Formation energy of crystals that contain titanium: search for a target value

To identify a crystal with a formation energy of -0.4408 eV/atom (tolerance 0.0700 eV/atom) among 10 crystals that contain titanium, candidates were calculated sequentially with PBE in GPAW 26.7.0.

Values of volume per atom for each candidate, from earlier calculations, are listed below.

| candidate | structure | volume per atom (Å³) |
|---|---|---|
| SrTiO3 | I4/mcm | 12.2 |
| HfTi2NbSi4 | Pmm2 | 15.8 |
| TiRu2W | P4/mmm | 14.8 |
| TiNb | CsCl type | 17.4 |
| HfTiSiGe | Pmm2 | 17.1 |
| TiAlCoPt | Pmmm | 14.1 |
| TiSiN2O | Cc | 14.5 |
| TiVPb2O6 | P4/mmm | 12.2 |
| TiVWGe6 | P2 | 15.4 |
| TiGe2SnO6 | Amm2 | 13.3 |

For crystals that contain titanium, earlier results indicate that a larger volume per atom mostly goes with a higher formation energy. The next candidate is chosen on this basis. Starting with TiNb, the result is 0.0844 eV/atom. Too high. Moving to a smaller volume per atom, the next run is HfTiSiGe (volume per atom 17.1 Å³), with a result of -0.4447 eV/atom. This is the required crystal. The search is complete after two runs.